For GaAs (zinc blende), the biaxial strain in the (110) plane was sought at which the minimum direct gap equalled 0.60 eV to within 0.02 eV. The minimum direct gap was calculated with PBEsol+D3 using SIESTA. Only the settings -1, 0, +1 and +2 % were accessible to the calculations.

The search began at 0 %, where the result was 0.56 eV. The result fell short of the target. With only one run, the direction of change was not yet known, so a further run was made at +1 %, which gave 0.36 eV.

As the last step led away from the target, the next calculation was carried out at -1 %, yielding 0.61 eV. This value satisfied the tolerance set for the target, and the search finished after three runs in total.

The table below lists each of these runs in the order in which it was performed.

```
strain (%)  minimum direct gap (eV)
0                              0.56
1                              0.36
-1                             0.61
```